The task is to find the biaxial strain in the (110) plane at which the mean nearest-neighbour distance of GaCuSe2 (I-42d) reaches 2.4112 Å, within 0.0008 Å, using PET-OMat-S+D3(BJ) calculations in UPET 0.3.1. Only the settings 0, +0.75, +1.5 and +2.25 % were available for the runs.

The first run, at 0 %, gives 2.4053 Å. The value so far is too low. Since stretching a crystal usually moves its atoms apart, the next setting is +0.75 %, which gives 2.4109 Å. Here the target of 2.4112 Å is met within the tolerance, after two runs in total.